Using r2SCAN in GPAW, runs at several settings of the strain along [001] under uniaxial stress are made until the minimum direct gap of MoTeS (Cm) lies within 0.01 eV of 1.06 eV. The structures used here had been relaxed with PBE+D3(BJ) in a previous step. Calculations are available only at 0, +1.5, +3 and +4.5 %.

We start at +3 %, which gives 1.00 eV. Being below the target, this result alone does not show which way to move. A run at +4.5 % gives 0.94 eV.

A straight line through the last two runs reaches the target at about +1.5 %. The nearest available setting is +1.5 %, which gives 1.06 eV. This run is within the tolerance, and the search concludes after three runs.